The question here is which of 10 crystals of space group P6_3/mmc that contain selenium has a lattice parameter c of 11.62 Å, within 0.08 Å. The lattice parameter c is calculated for one candidate at a time with rVV10 in the unnamed code.

Already known for all candidates, the mean atomic mass is collected in the table below.

| candidate | mean atomic mass (u) |
|---|---|
| PdSe2 | 88.12 |
| SiSe2 | 62.01 |
| VSe2 | 69.63 |
| InSe | 96.90 |
| NiSe2 | 72.21 |
| ZrSe2 | 83.06 |
| TaSe2 | 112.96 |
| NbSe2 | 83.62 |
| HfSe2 | 112.14 |
| WSe2 | 113.93 |

Within crystals of space group P6_3/mmc that contain selenium, earlier results show that the lattice parameter c is mostly larger where the mean atomic mass is higher. This tendency guides the selection.

With ZrSe2 as the first candidate, the result is 12.92 Å. To bring the value down, the next candidate is VSe2, whose mean atomic mass is lower at 69.63 u. The result is 12.80 Å. Next comes SiSe2, chosen for its lower mean atomic mass of 62.01 u because the last result was too high, and it yields 11.64 Å. SiSe2 meets the target with 11.64 Å, after three runs.